Which of 13 crystals with the Heusler structure has a Fermi velocity of 8.87 ×10⁵ m/s, within 0.30 ×10⁵ m/s? Each candidate is calculated in turn. The calculations use PBE in GPAW 26.7.0.

The table below shows the mean nearest-neighbour distance for each candidate. These values come from earlier calculations.

| candidate | mean nearest-neighbour distance (Å) |
|---|---|
| Sc2AgAu | 2.958 |
| Al2CoAu | 2.635 |
| LiPd2Sb | 2.760 |
| TaMn2Al | 2.599 |
| Li2AlAg | 2.723 |
| LiTaRu2 | 2.648 |
| RuWGe2 | 2.679 |
| LiIn2Rh | 2.826 |
| FeCoPt2 | 2.630 |
| MnRh2Ge | 2.637 |
| V2RuW | 2.637 |
| LiCdAg2 | 2.858 |
| VCo2Ge | 2.502 |

Among crystals with the Heusler structure, a larger mean nearest-neighbour distance mostly goes with a higher Fermi velocity. Earlier results show this. The choice of candidate follows from it.

The first candidate is LiTaRu2. Its Fermi velocity comes out at 3.90 ×10⁵ m/s. The result is below the target. So a crystal with a larger mean nearest-neighbour distance comes next: LiIn2Rh, at 2.826 Å. It yields 8.76 ×10⁵ m/s. This crystal is the one sought. The search ends.